Films that contain cadmium: selection by electron affinity

Candidates: 12 films that contain cadmium. Target electron affinity 3.454 eV ± 0.050 eV. One calculation per candidate, revPBE, GPAW. Relaxation was done separately, with PBEsol.

Band gap for each candidate, from earlier calculations:

| candidate | crystal structure | film | band gap (eV) |
|---|---|---|---|
| MgCd2AsP(11-20) | P3m1 | 6.3 Å | 0.19 |
| MgZnCdTe3(10-10) | P6_3mc | 11.6 Å | 1.73 |
| ZnCdTeSe(11-20) | P3m1 | 6.4 Å | 1.99 |
| CdZnS2(11-20) | P3m1 | 3.9 Å | 2.90 |
| Mg2Cd3O5(001) | – | 12 Å, Mg at the surface | 0.62 |
| Na2CdSnSe4(010) | C2/m | 9.9 Å | 0.54 |
| Cd2As3I(001) | C2/c | 7.8 Å | 0.38 |
| MgZn2CdS4(11-20) | P3m1 | 3.9 Å | 3.19 |
| CdSiP2(11-20) | R3m | 7.8 Å | 0.53 |
| CdPbSeS(11-20) | R3m | 8.1 Å | 1.32 |
| CdGeAs2(110) | – | 8 Å, As at the surface | 0.61 |
| Cd2Ge2BiAs3(110) | – | 8 Å, Bi at the surface | 0.37 |

Earlier results for films that contain cadmium show that a larger band gap mostly goes with a smaller electron affinity. This guides the choice of candidates here.

The first candidate, CdGeAs2(110), gives 4.248 eV.

Too high, so the search moves to a larger band gap. ZnCdTeSe(11-20), with 1.99 eV, gives 3.446 eV.

Accepted as the crystal looked for. Total: two runs.